Runs with PBE+D3(BJ) in VASP 6.6.1 were used to locate the biaxial strain in the (0001) plane at which the mean nearest-neighbour distance of ZrMoS4 (P-6m2) equals 2.480 Å to within 0.001 Å. The set of possible settings is fixed: -2.4, -1.6, -0.8 and 0 %.

Starting at -2.4 %, the result is 2.465 Å. So far the value is too low. The next setting follows from the fact that stretching a crystal usually moves its atoms apart, which points to -1.6 %. Its result is 2.471 Å.

The last step helped but did not go far enough. At 0 %, further in the same direction, the result is 2.484 Å. A straight line through the last two runs reaches the target at about -0.49 %. The nearest available setting is -0.8 %, which gives 2.478 Å. No available setting hits 2.480 Å within the tolerance. The target falls between -0.8 % and 0 %, and of these -0.8 % comes closest with 2.478 Å. Linear interpolation between them puts the target at roughly -0.53 %.